### Hunting through crystals that contain lithium for a target formation energy

Among 11 crystals that contain lithium, I looked for a formation energy of −1.44 eV/atom to within 0.07 eV/atom, calculating one candidate at a time with SevenNet-l3i5 in SevenNet. Earlier calculations already give the volume per atom of each candidate, and I have collected them in the table below.

\begin{tabular}{lrr}
\hline
candidate & structure & volume per atom (Å³) \\
\hline
CsLiTa2O6 & R3m & 13.69 \\
Li2GeO3 & Cmc2\_1 & 11.10 \\
LiReO4 & Fd-3m & 14.45 \\
Li6AsPO8 & P23 & 10.35 \\
LiPb2BiO6 & P4/mmm & 15.39 \\
LiNbSO2 & Cc & 13.88 \\
LiTlRu2 & I4/mmm & 15.66 \\
LiTiO2 & I4\_1/amd & 8.88 \\
Na2LiAsO4 & P-6m2 & 12.08 \\
LiAlSn2O6 & R3 & 10.93 \\
Li2NbPO6 & R3 & 10.00 \\
\hline
\end{tabular}

In earlier results for crystals that contain lithium, a larger volume per atom is mostly paired with a higher formation energy. I used that pattern to decide which candidate to try.

1. The first candidate is LiNbSO2, and its formation energy comes out as −1.86 eV/atom.
2. Falling short of the target, I turned to a crystal with a larger volume per atom, LiPb2BiO6 at 15.39 Å³. It gives −0.82 eV/atom.
3. Drawing a straight line through the last two results, I expect the target near a volume per atom of 14.49 Å³. The closest candidate left is LiReO4, at 14.45 Å³, which gives −1.78 eV/atom.

After three runs, the search ends without a match. Going by the results so far and the rule I used to steer the search, the crystal I was after should have a volume per atom between 14.45 Å³ and 15.39 Å³. Yet none of the candidates I had not tried falls in that range. The closest I came was LiReO4, at −1.78 eV/atom.